Which biaxial strain in the (001) plane gives AlGaIn2O6 (Cm) a band gap of 2.264 eV, within 0.004 eV? Calculations with LAK, carried out in VASP 6.6.1, settle this. The crystal structures were relaxed beforehand with r2SCAN. Runs can be carried out at -2, -1, 0, +1 and +2 %, and at no other setting.

The first setting tried is +2 %. It gives 2.251 eV. The opening run, at an outermost setting, returned a value below the target. All remaining candidates lie on one side of it. The search continues with +1 %, which gives 2.272 eV. The neighbouring settings +1 % and +2 % bracket the target of 2.264 eV. Neither result lies within the tolerance. The closer of the two is +1 %, with 2.272 eV. A straight line between the two results reaches the target at about +1.4 %.